Question: which of 13 crystals that contain boron has an effective electron mass of 0.30 mₑ, within 0.02 mₑ? The effective electron mass is calculated with LDA in SIESTA, one candidate at a time. Relaxation of the structures was done earlier, with PBEsol. Minimum direct gap for each candidate, from earlier calculations:

| candidate | structure | minimum direct gap (eV) |
|---|---|---|
| Al2GaBN4 | Cm | 3.61 |
| YGa2BN4 | Cm | 1.61 |
| AlBN2 | P3m1 | 5.37 |
| BAs | zinc blende | 3.36 |
| AlBP2 | P-4m2 | 0.61 |
| Al2BN3 | P6_3mc | 4.81 |
| Li2GaBO4 | C2/m | 3.60 |
| Al2Ga3BN6 | Cm | 3.19 |
| ScIn6BN8 | P-42m | 0.92 |
| InB3N4 | P-43m | 3.40 |
| AlB3N4 | Pm | 3.49 |
| Al2GaBAs4 | P-42m | 1.05 |
| In2BN3 | P6_3mc | 0.56 |

Among crystals that contain boron, those with a larger minimum direct gap mostly have a larger effective electron mass. The search uses this.

First candidate: YGa2BN4, with 0.23 mₑ. The result is below the target. Al2Ga3BN6 has a larger minimum direct gap (3.19 eV) and is tried next. It gives 0.29 mₑ. This is the crystal searched for. The search ends.